# Searching crystals that contain zinc for a target minimum direct gap

Using PBEsol in SIESTA, we look through 11 crystals that contain zinc one by one for a minimum direct gap of 3.474 eV, within 0.200 eV. Earlier calculations give the following formation energies for the candidates.

```
candidate,structure,formation energy (eV/atom)
Mg2Zn3Te3Se2,R3m,-0.61
MgZnCd2O4,Pm,-1.60
ZnSiN2,R-3m,-0.75
MgHf2ZnO6,R3,-3.04
RbKZn2F6,P4/mmm,-2.71
Li4Zn2SiGeO8,Pm,-2.14
MgZn2CdO4,Amm2,-1.67
CaZn5O6,P3m1,-1.76
Li6ZnS4,P6_3mc,-1.26
Zn4PbSe5,R3m,-0.50
MgZnSn2O6,Cm,-1.91
```

The choice is guided by earlier results for crystals that contain zinc, in which candidates with a higher formation energy mostly have a smaller minimum direct gap.

1. We start with ZnSiN2, which gives 3.031 eV.
2. This is below the target, so we move to a crystal with a lower formation energy, namely Li6ZnS4 (-1.26 eV/atom), which gives 2.928 eV.
3. For Li6ZnS4, the result moves away from the target, which the rule of thumb did not lead us to expect. Other factors besides the formation energy must play a part, so the search goes on. Since the value is too low, a crystal with a lower formation energy comes next. That is MgZnCd2O4, at -1.60 eV/atom, and it yields 0.556 eV.
4. With MgZnCd2O4, the result moves further from the target rather than closer, so the formation energy alone cannot guide the search. We keep going. Since the value is too low, a crystal with a lower formation energy comes next. That is RbKZn2F6, at -2.71 eV/atom, and it yields 5.449 eV.
5. The linear estimate from the last two results is a formation energy of about -2.26 eV/atom. The closest remaining candidate is Li4Zn2SiGeO8, at -2.14 eV/atom, which gives 3.501 eV.

This is the crystal in question, found after five runs.